# Finding the strain along [1-100] under uniaxial stress that gives InSb (wurtzite) a target volume per atom

Here I determine, with PBE calculations in SIESTA 5.4.2, the strain along [1-100] under uniaxial stress at which InSb (wurtzite) has a volume per atom of 37.07 Å³ within 0.02 Å³. Only the settings -0.8, 0, +0.8 and +1.6 % can be calculated here.

The first run, at 0 %, gives 36.94 Å³. The value so far is too low. Since stretching a crystal usually gives it more volume, I moved to +1.6 %, which gave 37.21 Å³. A linear estimate gives about +0.77 %. The nearest setting to that is +0.8 %, where the result is 37.07 Å³. This result is within the tolerance, which ends the search after three runs.